This experiment determines, with PBEsol in the unnamed code, the pressure at which Cs2TiBr3Cl3 (R3m) has a lattice parameter a within 0.02 Å of 7.01 Å. No setting other than 0, 1.5, 3 and 4.5 GPa can be used in the runs.

The first run is made at 0 GPa and gives 7.39 Å.

The current result is too high. It is known that pressure usually shortens the lattice parameters, so the search moves to 3 GPa, where the value is 7.02 Å.

That lies within the tolerance, and no further runs are needed.